# Finding the share of Cl replaced by Br that gives NaCl (rock salt) a chosen volume per atom

Calculations in GPAW with rSCAN are used here. They should find the share of Cl replaced by Br at which NaCl (rock salt) reaches a volume per atom of 24.11 Å³, within 0.20 Å³. Each run must use one of the listed settings. These are 0, 25, 50, 75 and 100 %.

The first run, at 25 %, gives 23.03 Å³. This falls short of the target. A single point cannot show the way. At 50 %, the second run gives 24.15 Å³.

That is close enough to 24.11 Å³. The search stops after two runs. For exactly 24.11 Å³, interpolation between runs gives about 49.1 %.